# A screen of crystals that contain lithium for a target shear modulus

Using r2SCAN+D3(BJ) in the unnamed code, we went through 9 crystals that contain lithium one candidate at a time, looking for one with a shear modulus of 19.58 GPa, within 2.00 GPa.

Each candidate's volume per atom is already available from earlier calculations, and we list these values here.

```
candidate     structure  volume per atom (Å³)
Sr3LiNbO6          R-3c                13.901
Na7LiSe4          P-43m                24.369
Sr3LiSbO6          R-3c                13.889
LiAsBr4            C2/m                26.420
Na3Li5Se4         P-43m                20.567
Sr3LiTaO6          R-3c                13.938
LiAsI4             C2/m                33.399
LiMgBi     half-Heusler                22.251
LiWO3              R-3c                10.297
```

Earlier work on crystals that contain lithium shows that their volume per atom and shear modulus mostly move in opposite directions: a larger volume per atom tends to mean a lower shear modulus. This informs our choice.

The search starts with Sr3LiSbO6, which gives 55.18 GPa. The value lies above the target, so we move to LiMgBi, whose larger volume per atom of 22.251 Å³ should help. It gives 19.54 GPa. This meets the target of 19.58 GPa within the tolerance, so the search ends with this crystal.